Here the task is to pick, out of 11 crystals of space group R-3m, one whose effective hole mass is 0.15 mₑ, within 0.03 mₑ. Each candidate is run separately with rVV10 in VASP 6.6.1.

Based on earlier calculations, the candidates have the following minimum direct gap:

| candidate | minimum direct gap (eV) |
|---|---|
| GeBi2Te4 | 0.492 |
| YTlS2 | 2.372 |
| HfGeN2 | 1.161 |
| RbYS2 | 2.855 |
| KYS2 | 2.919 |
| MgSc2Se4 | 1.794 |
| GeBiSbTe4 | 0.378 |
| SnS2 | 1.194 |
| InS | 0.344 |
| Sc2SnTe4 | 0.757 |
| Sc2TeSe2 | 1.346 |

Earlier results for crystals of space group R-3m show that those with a larger minimum direct gap mostly have a larger effective hole mass, which helps guide the choice. The first candidate is RbYS2, and its effective hole mass comes out as 0.56 mₑ. Since the result is above the target, I picked MgSc2Se4, with a smaller minimum direct gap of 1.794 eV, and got 1.36 mₑ. That moved away from the target for MgSc2Se4, so the rule based on minimum direct gap clearly has limits. To bring the value down, InS is next, as its minimum direct gap is smaller (0.344 eV). The result is 0.14 mₑ. With that, the search is over, since this crystal meets the target within tolerance.